At what biaxial strain in the (001) plane does TaVO5 (P2/m) reach a band gap of 0.89 eV, to within 0.01 eV? Calculations with PBE in CP2K can settle this. Before these calculations, the structures had been relaxed with a different method, PBEsol. Only the following settings are available for the runs: 0, +1, +2 and +3 %.

A first calculation at 0 % comes out at 0.96 eV. Too high on the first try, and that try was already at one end of the range. So the remaining candidates all lie on one side, and the next run uses +2 %, giving 0.82 eV. A linear estimate from the last two runs says about +1.0 %. So the next run is at +1 %, the nearest available, giving 0.89 eV. That meets the target within the tolerance, and the search ends here.

For reference, here are all the runs described above, in the order they were made:

| strain (%) | band gap (eV) |
|---|---|
| 0 | 0.96 |
| 2 | 0.82 |
| 1 | 0.89 |